The question addressed here is the strain along [010] under uniaxial stress needed for the transverse strain of ZrTiO4 (Pmmm) to reach 0.324 % within 0.040 %. It is answered by rigid-ion Morse calculations run in LAMMPS 22 Jul 2025. Calculations are available only at -2.4, -1.2, +1.2 and +2.4 %.

At -1.2 %, the starting point, the value is 0.202 %.

It is known that a crystal that is stretched in one direction usually shrinks across it. Given a result that is too low, the search continued with -2.4 %, which gave 0.417 %. The search ends without a suitable setting. The target 0.324 % lies between the results for the neighbouring settings -2.4 % and -1.2 %, but neither falls within the tolerance. The closest is -2.4 %, with 0.417 %, and a straight line between the two results reaches the target at about -1.9 %.